### Screening of crystals that contain gold for a target mean nearest-neighbour distance

Calculations with PBEsol in VASP are made, candidate by candidate, to find which of 16 crystals that contain gold reaches a mean nearest-neighbour distance of 1.932 Å within 0.020 Å. Each candidate is listed below with its known mean atomic mass.

```
candidate      structure  mean atomic mass (u)
BaAuTeF           P4/nmm                   120
K5AuAs2         P6_3/mmc                    68
AlAu2             I4/mmm                   140
Mn3InAuO8             Cm                    47
AgAuPt3              P-1                   178
Cs2AgAuBr2Cl4       Fmmm                    87
ZnGaAuSe3             Cm                    95
AuSn                Cmmm                   158
LaAu           CsCl type                   168
AgAu2Sn              R3m                   155
Au2PtSn          Heusler                   177
Au7Pd2Sn3           P3m1                   162
InNiAu2             Pmmm                   142
InAu           CsCl type                   156
In2CuAu             P3m1                   123
AuSn2           fluorite                   145
```

Among crystals that contain gold, a higher mean atomic mass has mostly gone with a larger mean nearest-neighbour distance in earlier results. The choice of candidate is guided by this.

The first candidate is Au2PtSn, with a calculated mean nearest-neighbour distance of 2.844 Å.

A lower mean atomic mass is sought because the last value is too high. The candidate Mn3InAuO8 (47 u) is taken and gives 1.920 Å.

This is the crystal that was looked for. The search is concluded after two runs.